This study addressed the pressure required for a mean nearest-neighbour distance of 2.0297 Å in Sc3InO6 (Pm), within 0.0010 Å. The mean nearest-neighbour distance was calculated with PET-OMAD-S+D3(BJ) using UPET 0.3.1. Only the settings 0, 2, 4 and 8 GPa were available for the calculations.

At 8 GPa, the initial run resulted in 2.0099 Å. It is known that pressure usually brings the atoms closer together. As the current value was too low, 4 GPa was tried next and yielded 2.0234 Å. A linear estimate based on the last two runs gave about 2.1 GPa, and the next calculation was made at the nearest setting, 2 GPa. It gave 2.0303 Å. The target of 2.0297 Å was thus met within the tolerance, and no further runs were made.